Which of 10 crystals of two elements has an elastic constant C44 of 32 GPa, to within 5 GPa? The elastic constant C44 is calculated for one candidate at a time, with PBE in VASP.

Earlier calculations give the volume per atom of each candidate, as listed in the table below.

| candidate | structure | volume per atom (Å³) |
|---|---|---|
| ZrC | zinc blende | 16.5 |
| CoCu | P4/nmm | 11.5 |
| BP | zinc blende | 11.7 |
| AuPd3 | Cu3Au type | 15.9 |
| CuBr | wurtzite | 23.5 |
| ZnPt | P4/mmm | 14.6 |
| Li3As | P6/mmm | 21.7 |
| Li3Zn | Fm-3m | 16.4 |
| PbF2 | fluorite | 18.0 |
| Sn3N4 | Fd-3m | 13.6 |

Among crystals of two elements, a larger volume per atom has mostly gone with a lower elastic constant C44 in earlier results. This helps us decide which candidate to try.

1. For ZrC, the first candidate, the calculated elastic constant C44 is 53 GPa.
2. This is too high, so the next candidate should have a larger volume per atom: Li3As, with 21.7 Å³. It gives 2 GPa.
3. A linear estimate from the last two results suggests a volume per atom of about 18.6 Å³. Among those left, PbF2 is nearest, with 18.0 Å³. Its result is 21 GPa.

After three runs, the search stops without a match. Judging by the results so far and the rule that guided the search, the crystal we want should have a volume per atom between 16.5 Å³ and 18.0 Å³, but none of the untried candidates falls in that range. The closest result was that of PbF2, at 21 GPa.